This entry searches 9 crystals that contain lead for one with a formation energy of -2.413 eV/atom, within 0.080 eV/atom. Candidates are calculated one by one with PBE in VASP.

Earlier calculations give the volume per atom of each candidate:

```
candidate            volume per atom (Å³)
Zr2TiPb3O9 (Cm)                      14.3
Rb4PbCl6 (R-3c)                      35.6
BaPbCl2F2 (R-3m)                     27.0
SnPb4SeS4 (R3m)                      27.2
Hf2NbPb3O9 (P4/mmm)                  14.1
GePbTeS (Pmmn)                       27.3
CdPbS2 (P3m1)                        30.7
Sr2SnPbO6 (P4/mmm)                   14.8
In2PbO4 (Cc)                         19.5
```

For crystals that contain lead, volume per atom and formation energy mostly rise together: a larger volume per atom, a higher formation energy. This guides which candidate comes next. Run 1 is In2PbO4. Its formation energy comes out as -1.309 eV/atom. The result is above the target. Hf2NbPb3O9 has a smaller volume per atom (14.1 Å³) and is tried next. It gives -2.367 eV/atom. This is the crystal searched for. The search ends.